Question: at which biaxial strain in the (0001) plane does the effective electron mass of W4Se3S5 (P3m1) reach 0.51 mₑ, within 0.01 mₑ? Calculations with PBE+D3(BJ) in VASP answer it. The set of possible settings is fixed. It consists of -3, -2, -1 and 0 %.

Start at 0 %. Result: 0.63 mₑ. The first run used a setting at one end of the range. Its result was too high. Only settings on one side remain. The next run uses -1 % and gives 0.58 mₑ. By a linear estimate the target lies near -2.4 %. The nearest setting available is -2 %. Result: 0.55 mₑ. From the last two runs, a straight line puts the target at about -3.3 %. At -3 % the value is 0.51 mₑ. The result is close enough to the target 0.51 mₑ. No further run is needed.